**Solution: a crystal among crystals of three elements with a set minimum direct gap**

We search 11 crystals of three elements for a minimum direct gap of 1.16 eV, allowing 0.10 eV. The candidates are calculated one after another with LDA, using GPAW. These calculations use structures that had already been relaxed with PBEsol. The following table gives the known mean atomic mass for each candidate.

| candidate | structure | mean atomic mass (u) |
|---|---|---|
| Zn2TeSe | P2 | 84.3 |
| RbAuSe | Cmcm | 120.5 |
| BaPI | Cc | 98.4 |
| Ga2TeS2 | I4_1md | 66.2 |
| Si3SnO8 | P3m1 | 27.6 |
| ZrTiO4 | C2 | 33.8 |
| CdPbSe2 | Pmn2_1 | 119.4 |
| Zn5Te4Se | I-4 | 91.6 |
| Pb3Te2S | I4/mmm | 151.5 |
| Na2CdSe2 | Ibam | 63.3 |
| AgNbO3 | C2/m | 49.8 |

In crystals of three elements, as earlier results show, the minimum direct gap is mostly smaller where the mean atomic mass is higher. This points to which candidate to take.

We begin with Si3SnO8. Its minimum direct gap comes out as 3.17 eV. Too high. A higher mean atomic mass should help, so the next candidate is BaPI, with a mean atomic mass of 98.4 u. It gives 0.22 eV. A straight line through the last two results puts the target at a mean atomic mass of about 75.8 u. Among the remaining candidates, Zn2TeSe comes nearest, with 84.3 u, and gives 0.39 eV. The result is below the target. We therefore turn to a crystal with a lower mean atomic mass, namely Na2CdSe2 (63.3 u), and obtain 1.12 eV. The search is therefore complete after four runs, and this crystal is the answer.